# Mean nearest-neighbour distance of W (bcc) tuned by pressure

Aim of this series: the pressure giving W (bcc) a mean nearest-neighbour distance of 2.6991 Å within 0.0020 Å, found from runs with PBEsol in the unnamed code. Only the settings 0, 4, 8, 12 and 16 GPa were available for runs.

The series began at 0 GPa, with a result of 2.7316 Å. The value so far was too high. Since pressure usually brings the atoms closer together, the next run used 8 GPa, on the side this pointed to, and gave 2.7100 Å.

Fitting a straight line to the last two runs gave about 12.0 GPa. The closest setting on hand, 12 GPa, was run next and gave 2.6999 Å. With 2.6999 Å at 12 GPa, the target was met. Search complete after three runs.